The question here is at which pressure the minimum direct gap of GeO2 (rutile) reaches 2.10 eV, within 0.02 eV, and we answer it with PBE calculations in Elk 10.4.9. The crystal structures used here had been relaxed beforehand with PBEsol. Because runs can only be done at 0, 2.5, 5, 7.5 and 10 GPa, the question has to be settled at one of these settings.

A first run at 0 GPa comes out at 1.61 eV.
The first run used the setting at the very end of the range, and its result came out too low. That leaves only the settings on one side of it, so the next run used 2.5 GPa, which gave 1.74 eV.
Drawing a straight line through the last two results puts the target near 9.4 GPa, so we run at 10 GPa, the closest setting available, and get 2.10 eV.
This meets the tolerance, and the search is finished.